Calculations with rev-vdW-DF2 in CP2K 2026.2 are used to search 14 crystals that contain germanium for a Young's modulus of 65.5 GPa, within 4.0 GPa. One candidate is calculated at a time. The candidates and their mean nearest-neighbour distance, as obtained in earlier calculations, are listed in the table below.

| candidate | mean nearest-neighbour distance (Å) |
|---|---|
| Ge2TeSe (P4/mmm) | 2.940 |
| GeSnS2 (R3m) | 2.714 |
| SiGe (R-3m) | 2.417 |
| SrGeO3 (cubic perovskite) | 2.094 |
| GeSe (R3m) | 2.692 |
| Ge4Se3S (Pm) | 2.564 |
| Ge3C (R3m) | 2.156 |
| GeSiC2 (P-6m2) | 1.830 |
| Ge4Se3S (R3m) | 2.610 |
| PtGe2 (Pnnm) | 2.536 |
| GeS (R3m) | 2.570 |
| SiGe (zinc blende) | 2.427 |
| ScGe2SbTe5 (R3m) | 2.907 |
| Rb2Ge2I3Cl3 (Pmmm) | 2.954 |

The selection relies on a trend seen in earlier results for crystals that contain germanium: those with a larger mean nearest-neighbour distance mostly have a lower Young's modulus. The initial candidate is Ge3C, which gives 124.3 GPa. With the result too high, a candidate with a larger mean nearest-neighbour distance is selected, namely SiGe (zinc blende) at 2.427 Å. It yields 132.2 GPa. The value for SiGe (zinc blende) departs from the target in the direction opposite to that expected. Factors other than the mean nearest-neighbour distance are therefore involved. The search is continued. To lower the result, the next crystal has a larger mean nearest-neighbour distance: GeSe, at 2.692 Å. Its calculation gives 63.6 GPa. The search is therefore complete, with this crystal as the result after three runs.